### Finding the biaxial strain in the (001) plane that gives Sr2ZrTiO6 (I4/m) a set mean nearest-neighbour distance

The biaxial strain in the (001) plane is sought at which the mean nearest-neighbour distance of Sr2ZrTiO6 (I4/m) comes to 2.1286 Å (tolerance 0.0008 Å). Method: PBE in VASP 6.6.1. The calculations can be run at -0.75, 0, +0.75 and +1.5 % and at no other setting.

At 0 %: 2.1246 Å.

Because stretching a crystal usually moves its atoms apart, a value that is too low calls for +1.5 %. Result: 2.1330 Å.

Drawing a straight line through the last two results gives roughly +0.71 %. The closest setting, +0.75 %, yields 2.1287 Å.

This lies within the tolerance. Done after three runs.